To find which of 9 single layers reaches an ionisation energy of 5.56 eV within 0.08 eV, we ran RPBE+D3 calculations in GPAW, one candidate at a time. All calculations started from structures that had been relaxed with PBE+D3(BJ). The table below lists the band gap of each candidate, taken from earlier calculations.

<table>
<tr><th>candidate</th><th>band gap (eV)</th></tr>
<tr><td>BiSb3Te4Se2</td><td>0.82</td></tr>
<tr><td>SbBr3</td><td>2.55</td></tr>
<tr><td>Sb2Se3</td><td>0.90</td></tr>
<tr><td>Sb2Te3</td><td>0.79</td></tr>
<tr><td>SnS2</td><td>1.67</td></tr>
<tr><td>MgZnCl4</td><td>4.71</td></tr>
<tr><td>BiSbS3</td><td>1.54</td></tr>
<tr><td>Sb2S3</td><td>1.38</td></tr>
<tr><td>BiSbTe3</td><td>0.94</td></tr>
</table>

For single layers, earlier results indicated that the ionisation energy is mostly higher where the band gap is larger. The choice was guided by this.

1. The first candidate was SnS2, and its ionisation energy came out as 6.70 eV.
2. Too high. The next candidate, Sb2Te3, had a smaller band gap of 0.79 eV and came out at 4.81 eV.
3. A straight line through the last two results put the target at a band gap of about 1.14 eV. The nearest remaining candidate was BiSbTe3 (0.94 eV), which gave 4.80 eV.
4. For BiSbTe3, the value moved away from the target, which showed that the band gap was not the only factor. We carried on with the search. Since the result was too low, we chose BiSbS3, with a larger band gap (1.54 eV). Its result was 5.55 eV.

This crystal met 5.56 eV, which ended the search after four runs.